A search was made among 14 crystals that contain copper for a bulk modulus of 179.9 GPa, within 6.0 GPa, with each candidate calculated in turn using PBEsol in VASP.

The table below gives the formation energy of every candidate, as known from previous calculations.

| candidate | structure | formation energy (eV/atom) |
|---|---|---|
| NbCu3Te3Se | R3m | -0.310 |
| CuIr2 | P4/mmm | 0.907 |
| Mg2CdCu | Heusler | -0.055 |
| AlCuGe | half-Heusler | 0.067 |
| LaCuO2 | P6_3/mmc | -2.358 |
| ScGaCu2O4 | P-6m2 | -1.896 |
| AlCoCu | P3m1 | -0.019 |
| Cu7W | Fm-3m | 0.339 |
| InCu4Au | F-43m | -0.031 |
| TiCu4Ru | F-43m | -0.022 |
| SrCu2Se2 | I4/mmm | -0.839 |
| GaCuS2 | I-42d | -0.618 |
| KCu4S3 | P4/mmm | -0.452 |
| CoCu3 | Cmmm | 0.122 |

Earlier work on crystals that contain copper had shown a general tendency for a higher formation energy to accompany a higher bulk modulus, and the search followed this tendency.

LaCuO2 was calculated first, and its bulk modulus was found to be 110.1 GPa.

Being too low, the result led to the choice of SrCu2Se2, a crystal with a higher formation energy of -0.839 eV/atom, which yielded 68.7 GPa.

The result for SrCu2Se2 moved away from the target, contrary to the rule of thumb, which showed that the formation energy was not the only factor. To raise the result, a candidate with a higher formation energy was selected, namely CuIr2 (0.907 eV/atom). It gave 225.3 GPa.

By a linear estimate from the two latest results, the target corresponds to a formation energy of about 0.401 eV/atom. The closest remaining candidate, Cu7W at 0.339 eV/atom, yielded 179.4 GPa.

The crystal was therefore the one sought, and the search concluded.